Worked exercise: screening crystals of two elements for a given longitudinal speed of sound

The exercise asked which of 12 crystals of two elements had a longitudinal speed of sound of 6.604 km/s, within 0.100 km/s. The longitudinal speed of sound was calculated with r2SCAN in the unnamed plane-wave code, one candidate at a time.

Each candidate's volume per atom had been calculated earlier. The values were as follows.

| candidate | volume per atom (Å³) |
|---|---|
| IrBi3 (Im-3) | 28.752 |
| NbRh3 (Cu3Au type) | 14.446 |
| IrGe (C2/m) | 16.026 |
| NiRu3 (P-6m2) | 12.885 |
| W5Mo4 (P-3m1) | 15.778 |
| CoCu3 (Cu3Au type) | 11.566 |
| V3Ni (Pm-3n) | 12.451 |
| SnSb (rock salt) | 28.892 |
| Ti2N (rutile) | 12.271 |
| ScRh (CsCl type) | 16.534 |
| LiHf2 (I4/mmm) | 20.886 |
| SiGe (Imm2) | 21.344 |

Earlier data on crystals of two elements showed a larger volume per atom mostly paired with a lower longitudinal speed of sound. The next candidate was chosen with this in mind.

The search started with IrBi3. Its longitudinal speed of sound was 3.534 km/s. The value lay below the target, so the search moved to a smaller volume per atom. For ScRh, with 16.534 Å³, the calculation gave 5.545 km/s. The last value fell short of the target, so V3Ni, with its smaller volume per atom of 12.451 Å³, was calculated next, giving 7.092 km/s. Drawing a straight line through the last two results, we estimated that the target lay at a volume per atom of about 13.739 Å³. The closest remaining candidate was NbRh3 (14.446 Å³), which gave 6.479 km/s. From the last two results, a linear estimate gave a volume per atom of about 14.039 Å³. Of those not yet calculated, NiRu3 was nearest at 12.885 Å³. It gave 6.567 km/s. This crystal met the target within the tolerance, and the search ended after five runs.